How the biaxial strain in the (001) plane can bring AgAu2 (Cmcm) to a wanted density

Using UPET with PET-MAD-S 1.6, runs at several settings were made to find the biaxial strain in the (001) plane at which the density of AgAu2 (Cmcm) is 15.803 g/cm³, within 0.008 g/cm³. Only the settings -1, -0.5, 0, +0.5 and +1 % were available for the runs.

The first run, at -0.5 %, gives 15.757 g/cm³. Physics gives a clear hint here: stretching a crystal usually lowers its density. With the value too low, the next setting to try was -1 %, and it produced 15.803 g/cm³. This meets the target of 15.803 g/cm³ within the tolerance, which brought the search to an end.